Control of the band gap of MgZnO2 (P-6m2) through the biaxial strain in the (0001) plane

This section finds the biaxial strain in the (0001) plane that gives MgZnO2 (P-6m2) a band gap of 2.92 eV, within 0.02 eV. All runs used HSE06@PBE as implemented in GPAW. Before these calculations, the structures were relaxed with PBEsol. Only -2, -1, 0, +1 and +2 % are available as settings for the runs.

We started at −1 %. This gives 3.10 eV. Too high. The next run, at +1 %, shows which way to go: it gives 2.91 eV. The target was 2.92 eV, and this result is within the tolerance. The search ended after two runs. Interpolated between runs, 2.92 eV is reached at about +0.89 %.